## Matching a required transverse speed of sound within crystals of space group I-4m2 that contain oxygen

A transverse speed of sound of 4.130 km/s, to within 0.080 km/s, is sought among 15 crystals of space group I-4m2 that contain oxygen. One candidate at a time is calculated with SevenNet-l3i5 in SevenNet 0.13.0. For each candidate, the mean atomic mass is available in advance, as shown below.

| candidate | mean atomic mass (u) |
|---|---|
| Sc2AsPO8 | 27 |
| NbAlO4 | 31 |
| BaSrCu4O4 | 54 |
| YTaSi2O8 | 38 |
| ScTaSi2O8 | 34 |
| LaTaSi2O8 | 42 |
| HfSi2SnO8 | 40 |
| Y2AsPO8 | 34 |
| TaVO4 | 49 |
| LaTi2TaO8 | 45 |
| Zr2TiSiO8 | 32 |
| Hf2SiSnO8 | 53 |
| ZrHfGe2O8 | 45 |
| LaTa2CuO7 | 61 |
| HfTiSiGeO8 | 38 |

Among crystals of space group I-4m2 that contain oxygen, those with a higher mean atomic mass have mostly been found to have a lower transverse speed of sound. The choice is guided accordingly. For LaTi2TaO8, the first candidate, a transverse speed of sound of 2.232 km/s is calculated. As the value lies below the target, NbAlO4 is selected, having a lower mean atomic mass of 31 u. It gives 3.676 km/s. By a straight line through the last two points, the target lies near a mean atomic mass of 27 u. Sc2AsPO8, with 27 u, comes closest and gives 4.181 km/s. The target, 4.130 km/s, is met by this crystal, which is therefore the one sought.